Among 10 crystals of space group C2/m, one with an effective hole mass of 0.54 mₑ, within 0.04 mₑ, is to be found. Candidates are calculated one by one with PBE+D3(BJ) in Quantum ESPRESSO 7.5. We start from known values. The band gap of each candidate has been calculated before, and the table shows the results.

```
candidate  band gap (eV)
LiPH2O2              5.2
CdHgBr4              1.8
CaMgCl4              5.1
Cd2HgCl6             2.5
ZnPS3                2.0
Li2P3                0.8
Li2As3               0.5
AlCl3                5.1
AgPH2O2              2.1
Ca3MgCl8             4.9
```

Earlier calculations on crystals of space group C2/m show that the effective hole mass mostly increases with the band gap. This rule, which we apply only to crystals of space group C2/m, guides the choice.

A calculation for CdHgBr4 comes first and yields 0.97 mₑ. We are above the target, so we move to Li2P3, with a smaller band gap of 0.8 eV. Its result is 0.75 mₑ. The result is above the target. The next candidate should have a smaller band gap, so we take Li2As3 (0.5 eV) and obtain 0.54 mₑ. This crystal meets the requirement, and we stop here after three runs.